### Finding a target surface energy among films with (11-20) faces

The task was to find a crystal with a surface energy of 0.74 J/m², within 0.08 J/m², among 11 films with (11-20) faces. Calculations used PBE in Quantum ESPRESSO, one crystal after another.

The table shows the mean nearest-neighbour distance of the candidates, as found in earlier calculations.

```
candidate          crystal structure   film  mean nearest-neighbour distance (Å)
NbSiC2(11-20)                 P6_3mc  8.0 Å                                 1.91
Ti3NbAl2C2(11-20)               P3m1  6.1 Å                                 2.22
CuAuSnBi(11-20)                 P3m1  8.9 Å                                 2.70
Cd2TeSe(11-20)                  P3m1  6.8 Å                                 2.68
Ba2ScTaS6(11-20)                 R-3  3.5 Å                                 2.51
Nb2AlC(11-20)               P6_3/mmc  6.2 Å                                 2.25
NiPd(11-20)                     R-3m  5.4 Å                                 2.50
AgAu2Pd(11-20)                 P-6m2  8.7 Å                                 2.79
SrZn2N2(11-20)                 P-3m1  7.1 Å                                 2.15
ZrHfC2(11-20)                   R-3m  8.3 Å                                 2.25
CoRh(11-20)                     R-3m  4.0 Å                                 2.44
```

Earlier results for films with (11-20) faces showed a pattern. Those with a larger mean nearest-neighbour distance mostly had a lower surface energy. This guided the choice. The first candidate was CuAuSnBi(11-20). Its surface energy came out as 0.55 J/m². Too low. The next candidate needed a smaller mean nearest-neighbour distance. Cd2TeSe(11-20) had 2.68 Å and gave 0.20 J/m². This time the rule of thumb failed. Cd2TeSe(11-20) was further from the target. So mean nearest-neighbour distance was not all that counted, and we continued. Being below the target, this calls for a smaller mean nearest-neighbour distance. Ba2ScTaS6(11-20), at 2.51 Å, gives 0.74 J/m². This was the one. It met the target of 0.74 J/m², and the search ended after three runs.